Using GPAW with PBE, we search for the biaxial strain in the (001) plane at which AlGaSbAs (Pmm2) has a density of 4.654 g/cm³, to within 0.008 g/cm³. Runs can be done at -3, -2, -1 and 0 %, but not at any setting in between or beyond.

We start at 0 % and get 4.545 g/cm³.

Physics helps here: stretching a crystal usually lowers its density. As the current value is too low, we move to -2 %. The result is 4.649 g/cm³.

That meets the target of 4.654 g/cm³. The search is complete after two runs.